For AlH3 (R-3c), the linear thermal expansion coefficient at 300 K depends on the pressure. Using PBEsol in Quantum ESPRESSO, we search for the pressure that gives 5.55 ×10⁻⁶/K, within 0.20 ×10⁻⁶/K. Consider only 0, 1.5, 3, 4.5 and 6 GPa, since runs at any other setting are not possible here.

The run at 0 GPa returns 8.96 ×10⁻⁶/K.

The first value is too high, and it was obtained at an end of the range. Only one direction is left. Setting 3 GPa gives 6.34 ×10⁻⁶/K.

The line through the two most recent results meets the target at roughly 3.9 GPa. Rounded to an available setting, this is 4.5 GPa, giving 5.56 ×10⁻⁶/K.

This meets the target of 5.55 ×10⁻⁶/K within the tolerance. The search ends after three runs.